### Screening films that contain carbon for a target band gap

Goal: find one of 9 films that contain carbon with a band gap of 2.63 eV, within 0.10 eV. Candidates are calculated one by one with r2SCAN in GPAW.

For each candidate, the mean nearest-neighbour distance is known from earlier calculations. The table shows these values.

| candidate | crystal structure | film | mean nearest-neighbour distance (Å) |
|---|---|---|---|
| TiC(001) | rock salt | 12.9 Å | 2.1276 |
| HfSiC2(11-20) | P3m1 | 5.0 Å | 1.9105 |
| SrC2(110) | I4/mmm | 5.8 Å | 1.7628 |
| CaC2(001) | I4/mmm | 6.3 Å | 1.6792 |
| Rb2CO3(10-11) | P6_3/mcm | 4.1 Å | 1.7993 |
| YC2(001) | I4/mmm | 15.4 Å | 1.6634 |
| SiGe2C(11-20) | P3m1 | 5.3 Å | 2.0567 |
| Si2GeC(110) | I-42d | 7.0 Å | 1.9834 |
| MgC2(001) | I4/mmm | 11.2 Å | 1.5677 |

The search relies on a rule for films that contain carbon. From earlier results, those with a larger mean nearest-neighbour distance mostly show a smaller band gap. First we calculate TiC(001). The band gap is 0.00 eV. Too low. We pick a candidate with a smaller mean nearest-neighbour distance, SrC2(110) (1.7628 Å). The result is 2.35 eV. A straight line through the last two results points to a mean nearest-neighbour distance of about 1.7193 Å. So CaC2(001), with 1.6792 Å, is next. This gives 2.53 eV. This is the crystal the search looked for.